Target: a volume per atom of 10.909 Å³ for NbC (rock salt), within 0.020 Å³. Setting varied: pressure. Method: r2SCAN in the unnamed code. Values are available at 0, 2.5, 5, 7.5 and 10 GPa. Other settings have no entries.

The search begins at 0 GPa, with a result of 11.252 Å³. The value so far is too high. Since pressure lowers the volume per atom, the next run uses 2.5 GPa. It gives 11.163 Å³.

A straight line through the last two runs reaches the target at about 9.6 GPa. The nearest available setting is 10 GPa. It gives 10.918 Å³. The target is met within the tolerance. The search ends after three runs.